Picking a crystal with a set Debye temperature from crystals that contain nitrogen

To find a crystal among 13 crystals that contain nitrogen with a Debye temperature of 190 K (within 20 K), I calculated candidates one at a time using PET-OMat-S in UPET 0.3.1. For each candidate, the volume per atom is available from earlier calculations:

```
candidate         volume per atom (Å³)
NbMoN2 (P-3m1)                   10.56
Si3GeSn2N8 (Pm)                  12.81
Ta5CrC3N3 (Imm2)                 11.49
NbFeN2 (P-4m2)                   11.73
CrN (I4/mmm)                      8.79
HfMoN2 (P-6)                     11.63
V6WN7 (R-3)                       9.02
Si3N4 (Fd-3m)                     8.43
In2TeN (R-3m)                    20.95
HfMoCN (R3m)                     11.17
TaCrN2 (Imm2)                     9.58
Hf3Mo2N5 (R-3m)                  11.08
HoY3N4 (Pm-3m)                   14.68
```

The choice is guided by a trend seen in earlier results for crystals that contain nitrogen: a larger volume per atom mostly goes with a lower Debye temperature. A first run on NbFeN2 yields 291 K. To bring the value down, Si3GeSn2N8 is next, as its volume per atom is larger (12.81 Å³). The result is 515 K. That moved away from the target for Si3GeSn2N8, so the rule based on volume per atom clearly has limits. Since the result is above the target, I picked HoY3N4, with a larger volume per atom of 14.68 Å³, and got 562 K. Against expectation, HoY3N4 lands further from the target, which shows that volume per atom isn't the only factor. With the last result too high, In2TeN follows (volume per atom 20.95 Å³, which is larger), and it gives 199 K. This crystal matches 190 K within tolerance, which ends the search.